### A screen of films that contain selenium for a chosen surface energy

Which of 12 films that contain selenium has a surface energy of 0.359 J/m², within 0.020 J/m²? We calculate the surface energy one candidate at a time with LDA in VASP. From earlier calculations we already know the mean nearest-neighbour distance of each candidate:

| candidate | crystal structure | film | mean nearest-neighbour distance (Å) |
|---|---|---|---|
| CdHgTeSe(11-20) | P3m1 | 8.8 Å | 2.6222 |
| PbSe(110) | rock salt | 4.4 Å | 2.7942 |
| GaCuSe2(110) | I-42d | 3.9 Å | 2.3199 |
| CrCuSe2(11-20) | R3m | 7.3 Å | 2.3391 |
| LiSbSe2(010) | Cm | 5.6 Å | 2.5761 |
| BeSe(110) | zinc blende | 7.2 Å | 2.1541 |
| Zn2TeSe(11-20) | P3m1 | 8.2 Å | 2.4212 |
| ZnSe(110) | zinc blende | 7.9 Å | 2.3700 |
| Sb4Te5Se(110) | C2/m | 14.2 Å | 2.8516 |
| Ag2Se(100) | Cmcm | 9.0 Å | 2.5472 |
| Hg2TeSe(11-20) | P3m1 | 4.4 Å | 2.5884 |
| MgSe(001) | rock salt | 10.9 Å | 2.6453 |

For films that contain selenium, earlier results suggest a simple guide: a larger mean nearest-neighbour distance usually comes with a lower surface energy.

The search begins with Ag2Se(100), which gives 0.316 J/m². The value falls short, so we look for a smaller mean nearest-neighbour distance. Zn2TeSe(11-20) has 2.4212 Å and gives 0.366 J/m². That meets the target of 0.359 J/m², and this crystal is the one we were after.